We want the density of Ca3La3Sn2 (Pmmm) to be 5.581 g/cm³, within 0.020 g/cm³, and vary the biaxial strain in the (001) plane to get there. The calculations use PBEsol in GPAW. Possible runs are restricted to the settings -4.5, -3, -1.5 and 0 %.

A first calculation at 0 % gives 5.242 g/cm³. Current value: too low. Because stretching a crystal usually lowers its density, the search moves toward -1.5 %. Result: 5.351 g/cm³. A straight line through the last two runs reaches the target at about -4.7 %. The nearest available setting is -4.5 %, which gives 5.569 g/cm³. With this, the target 5.581 g/cm³ is met within the tolerance. The search is complete.